Using PBE in SIESTA 5.4.2, we looked for the strain along [100] under uniaxial stress at which the uniaxial stress of HfTa2NbC4 (Cmmm) equals -15.00 GPa to within 1.00 GPa. Runs are only possible at the following settings: -3, -1.5, +1.5 and +3 %.

The first run, at +3 %, gives 13.33 GPa. Our current value is too high. Physics points the way here: more stretching needs more tensile stress. Following that, we moved to -1.5 % and obtained -7.46 GPa. Fitting a straight line through the two most recent results gives about -3.1 %, and the nearest setting, -3 %, yields -15.52 GPa. With that, the result sits within the tolerance of the target, and the search closes after three runs.